We want the biaxial strain in the (001) plane that brings the strain normal to the plane of RhSb3 (Im-3) to 0.71 %, give or take 0.10 %. Calculations with MACE-MPA-0, run in MACE, are used to find it. Runs can only be done at -2.4, -1.2, +1.2 and +2.4 %. Nothing in between is available.

The first run, at −2.4 %, gives 1.41 %. Because a crystal that is stretched in a plane usually gets thinner across it, and the current value is too high, +1.2 % is the setting to try next. It gives −0.57 %. On a straight line through the last two results, the target would lie at about −1.1 %. The nearest setting to hand is −1.2 %. It gives 0.66 %. This meets the target of 0.71 % to within the tolerance, and the search ends.